Among 10 point defects in crystals that contain silicon, we look for a maximum gap near the Fermi level of 3.4 eV within 0.1 eV. Candidates are run one after another with r2SCAN in VASP 6.6.1.

From earlier calculations, the distance to the site's neighbours of every candidate is already known:

```
candidate   crystal structure                      defect  mean distance to neighbours (Å)
ZnCdSiGeO6                 R3  Cu-doped, cell of 40 atoms                            2.211
Si2N2O                 Cmc2_1  Na-doped, cell of 30 atoms                            2.329
SiGeN2O                    Cc                    16.7% Ga                            1.871
SiSn                      R3m  Sb-doped, cell of 30 atoms                            2.714
Si5Ge2                   Imm2  As-doped, cell of 28 atoms                            2.431
SiC3                     P3m1  In-doped, cell of 36 atoms                            2.035
Si3GeO8                  Cmmm  Ga-doped, cell of 24 atoms                            1.921
CdSiAs2                 I-42d  Cu-doped, cell of 32 atoms                            2.446
ZnSiN2                   R-3m  Li-doped, cell of 28 atoms                            2.204
Si3Ge                    P3m1  Sb-doped, cell of 36 atoms                            2.581
```

Guiding the search is a trend seen earlier in point defects in crystals that contain silicon, whose members with a larger distance to the site's neighbours mostly show a smaller maximum gap near the Fermi level.

First up is As-doped Si5Ge2: 0.3 eV. With the result too low, we turn to SiGeN2O with 16.7% Ga, which has a smaller distance to the site's neighbours (1.871 Å). Result: 4.0 eV. A linear estimate based on the last two results gives a distance to the site's neighbours of about 1.962 Å. Of the remaining crystals, Ga-doped Si3GeO8 is closest at 1.921 Å, and its result is 4.6 eV. Against expectation, Ga-doped Si3GeO8 took the value away from the target. Clearly more than distance to the site's neighbours matters here, and the search goes on. With the result too high, we turn to Li-doped ZnSiN2, which has a larger distance to the site's neighbours (2.204 Å). Result: 3.3 eV. This crystal is the one sought, so the search ends after four runs.